The question is at which thickness of a film with (110) faces the electron affinity of AgPS3 (C2/m) reaches 4.178 eV, within 0.007 eV. I answered it with PBE+D3 calculations in CP2K. The structures themselves come from an earlier relaxation with PBE, not with the method used here. The calculations can only be done at 5.7, 11.3, 17 and 22.6 Å. Any answer has to come from that set.

I started at 22.6 Å and got 4.314 eV.

That first value was too high, and because it came from the setting at the edge of the range, there's just one direction left to try. 17 Å came next and gave 4.312 eV.

Still not there, though the change went the right way. The next run, at 5.7 Å, gives 4.175 eV.

That sits within the tolerance of the target, so no further runs are needed. Total: three runs.

The table below gathers every run from the steps above, in chronological order.

```
thickness (Å)  electron affinity (eV)
22.6                            4.314
17                              4.312
5.7                             4.175
```